# Biaxial strain in the (001) plane as a control parameter for the mean nearest-neighbour distance of BiSCl (Pnma)

At which biaxial strain in the (001) plane does the mean nearest-neighbour distance of BiSCl (Pnma) reach 2.7253 Å, within 0.0005 Å? This section answers the question with PBE+D3(BJ) calculations in VASP. Calculations are available only at -1, -0.5, 0, +0.5 and +1 %.

The search starts at 0 %, where the result is 2.7296 Å.

Since the result is too high and its dependence on the setting is not yet known, a second run follows at -0.5 %. It yields 2.7321 Å.

A straight line through the previous two results crosses the target at about +0.86 %. Taking the nearest available setting, +1 %, yields 2.7252 Å.

The value falls within the tolerance, which ends the search after three runs.